On the biaxial strain in the (001) plane required for a given in-plane stress of BaTiO3 (I4/m)

The task is to find the biaxial strain in the (001) plane at which the in-plane stress of BaTiO3 (I4/m) reaches 1.2 GPa, within 0.1 GPa. This is answered by calculations with PBE in VASP 6.6.1. Calculations can be carried out only at the following settings: -2, -1, +1 and +2 %.

A first run is made at -2 %. It gives -2.1 GPa.

It is known that more stretching needs more tensile stress. As the value so far is too low, the next setting lies on the side this indicates, and the run at -1 % gives -1.0 GPa.

The straight line through the two most recent results meets the target at roughly +1.0 %. At +1 %, the nearest setting available, the result is 0.9 GPa.

The last step went in the right direction but not far enough, so the next run is made further on, at +2 %. It gives 1.6 GPa.

The target of 1.2 GPa lies between the results for +1 % and +2 %, which are neighbouring settings, but neither result is within the tolerance. The closer of the two is +1 %, with 0.9 GPa. A straight line between the two results reaches the target at about +1.4 %.